**Locating a prescribed band gap within crystals that contain tin**

Which of 9 crystals that contain tin has a band gap of 1.8 eV, within 0.1 eV? The band gap is calculated for one candidate at a time with PBE in CP2K. The crystal structures had been relaxed beforehand with a different method, PBEsol. We know the mean atomic mass of all candidates beforehand. It is given in the table.

```
candidate    structure  mean atomic mass (u)
TiSi2SnO8         P3m1                  29.2
Ge7Sn               Cm                  78.4
BaSrZrSnO6       F-43m                  53.1
TiSnO4           I-4m2                  38.4
Rb2Sn2Pb2O7        P-3                  71.9
Ge2SnPb3C2        Pmm2                 113.7
KLaSn2O6        P4/mmm                  51.1
InNiCuSn         F-43m                  88.9
HfSnO4          P2_1/m                  60.2
```

Among crystals that contain tin, a higher mean atomic mass has in earlier results mostly gone together with a smaller band gap. The search draws on this tendency.

1. Starting with Rb2Sn2Pb2O7, we obtain 2.8 eV.
2. This is too high, so a crystal with a higher mean atomic mass comes next. It is InNiCuSn, with a mean atomic mass of 88.9 u, and it gives 0.0 eV.
3. Through the two latest results we draw a straight line, which meets the target near a mean atomic mass of 78.0 u. We take Ge7Sn, with 78.4 u, and obtain 0.0 eV.

After three runs, the search has not found the wanted crystal. The results and the guiding rule place its mean atomic mass between 71.9 u and 78.4 u, with 1.8 eV as the aim. No untried candidate falls in this interval. The nearest value came from Rb2Sn2Pb2O7, with 2.8 eV.